We looked among 10 crystals with the rock-salt structure for one whose Fermi velocity came to 7.61 ×10⁵ m/s, within 0.20 ×10⁵ m/s, calculating one candidate after another with revPBE in GPAW.

For each candidate, the mean atomic mass was known beforehand:

```
candidate,mean atomic mass (u)
VN,32.5
TaN,97.5
NbP,61.9
ZrN,52.6
NiH,29.9
NbAs,83.9
PtH,98.0
VH,26.0
YTe,108.3
NbN,53.5
```

The choice of candidates drew on a pattern seen earlier in crystals with the rock-salt structure: where the mean atomic mass was higher, the Fermi velocity was mostly higher as well.

1. The first candidate was VN, with a Fermi velocity of 4.16 ×10⁵ m/s.
2. The value was too low, pointing to a higher mean atomic mass. The next candidate, NbP with 61.9 u, gave 6.59 ×10⁵ m/s.
3. The last two points, on a straight line, placed the target at a mean atomic mass of about 74.2 u. Among those left, NbAs with 83.9 u came closest. Its result was 5.20 ×10⁵ m/s.
4. Contrary to the rule of thumb, NbAs took the value further from the target. The mean atomic mass alone did not decide the outcome, and the search continued. Since the value was below the target, YTe was tried next, with a higher mean atomic mass of 108.3 u. The result was 7.47 ×10⁵ m/s.

This was the crystal in question, since its value lay within the tolerance of the target.